Screening crystals that contain phosphorus for a given band gap

Among 14 crystals that contain phosphorus, one with a band gap of 2.26 eV, within 0.10 eV, is sought. Calculations use HSE06 in VASP, for one candidate at a time. The geometries come from an earlier relaxation with PBE. Each candidate is listed below with its known mean atomic mass.

| candidate | structure | mean atomic mass (u) |
|---|---|---|
| Al3InSb2AsP | Pmm2 | 68.15 |
| AlGaInP3 | Cm | 50.74 |
| LiMnPO4 | Pnma | 22.41 |
| BaCd2AsP | P4mm | 93.61 |
| Al6SbAs4P | Cm | 51.19 |
| Al4InP5 | R3m | 37.76 |
| B2PN | P-4m2 | 16.65 |
| K2Sn2SbP | P3m1 | 78.06 |
| Al5AsP4 | R3m | 33.37 |
| Mg2PCl | P3m1 | 28.76 |
| In3SbAsP | P3m1 | 95.35 |
| BP | rock salt | 20.89 |
| LiHgP | half-Heusler | 79.50 |
| P2Te3 | Pnma | 88.95 |

In earlier results for crystals that contain phosphorus, the mean atomic mass and the band gap mostly move in opposite directions. A higher mean atomic mass thus points to a smaller band gap. This guides the choice.

1. LiMnPO4 is calculated first. It gives 4.79 eV.
2. Since the result is too high, LiHgP comes next. Its mean atomic mass of 79.50 u is higher. The calculation gives 0.00 eV.
3. A linear estimate from the last two results points to a mean atomic mass near 52.56 u. The closest remaining candidate is Al6SbAs4P (51.19 u). Its result is 1.94 eV.
4. A straight line through the last two results puts the target at a mean atomic mass of about 46.52 u. Of the crystals left, AlGaInP3 comes nearest, with 50.74 u. It gives 2.27 eV.

This meets the target of 2.26 eV, so the search ends here.